For K2Sn2O3 (I2_13), the biaxial strain in the (111) plane giving a band gap of 1.10 eV, with a tolerance of 0.01 eV, was searched for. The calculations were carried out at the WC level using SIESTA. Only the settings -0.8, 0, +0.8 and +1.6 % can be used for the runs.

The starting point was 0 %, for which 1.02 eV was found. The first value lies below the target. To establish which way to proceed, a second run was carried out at -0.8 %. The result was 0.99 eV. A straight line through the last two runs reaches the target at about +2.13 %. The nearest available setting, +1.6 %, was used next and gave 1.12 eV. With the target lying between the results for 0 % and +1.6 %, the next calculation was performed at +0.8 %, which gave 1.07 eV. No setting is found that meets the tolerance. The results for the neighbouring settings +0.8 % and +1.6 % enclose the target of 1.10 eV without reaching it closely enough. The best result, 1.12 eV, is recorded for +1.6 %. Linear interpolation gives about +1.28 % as the point where the target would be met.